The search concerns 11 crystals of space group R-3m that contain tungsten, and the goal is a density of states near the Fermi level of 0.464 states/eV per atom, within 0.020 states/eV per atom. With PBE in CP2K, the candidates are calculated one at a time. Earlier calculations give the volume per atom of each candidate, as listed in the following table.

```
candidate   volume per atom (Å³)
Ta2Nb2WP5                 16.165
TiW4                      15.950
NbW4                      16.355
Ta2Nb2WSi5                16.771
Ti4WC5                    10.163
NaWO2                     10.560
LiWO2                      9.160
Nb3W                      17.435
Hf4WC5                    11.855
Zr4WC5                    12.347
W4Mo                      16.006
```

For crystals of space group R-3m that contain tungsten, earlier results link a larger volume per atom to a higher density of states near the Fermi level in most cases. The choice of the next candidate follows this rule. Calculated first, Ta2Nb2WSi5 has a density of states near the Fermi level of 0.640 states/eV per atom. This is too high, so a crystal with a smaller volume per atom comes next: TiW4, with 15.950 Å³. It gives 0.459 states/eV per atom. With this result inside the tolerance, the search among the crystals stops here.